At which strain along [0001] under uniaxial stress does the band gap of Mg2ZnO3 (P-3m1) reach 3.05 eV, within 0.01 eV? This was determined by PBE calculations in the unnamed code. Results can be obtained at -3.6, -2.4, -1.2 and 0 %, but not at intermediate or further settings.

The first run, at 0 %, gives 2.91 eV. The value from the first run, taken at an end of the range, was too low. Since the search cannot go further in that direction, it proceeds to −2.4 %, where the value is 3.05 eV. This value meets the target within the tolerance, and the search is therefore complete.